The task is to locate the biaxial strain in the (0001) plane at which WS2 (P6_3/mmc) reaches a minimum direct gap of 2.15 eV, with a tolerance of 0.04 eV. Calculations were done with r2SCAN+D3(BJ)-ATM in the unnamed plane-wave code. Runs are available only at -2.4, -1.2, 0, +1.2 and +2.4 %.

First, at +2.4 %: 1.59 eV. Too low at the extreme setting means every candidate left lies on one side of it. The next run uses 0 % and returns 1.89 eV. Drawing a straight line through the last two results puts the target near −2.1 %. At −2.4 %, the nearest setting available, the result is 2.26 eV. On a linear estimate the target lies at about −1.7 %. Running at the nearest available setting, −1.2 %, yields 2.07 eV. Since the results for −2.4 % and −1.2 % enclose the target of 2.15 eV and both lie outside the tolerance, no available setting works. Of the two, −1.2 % is closer, giving 2.07 eV. A straight line between them meets the target near −1.7 %.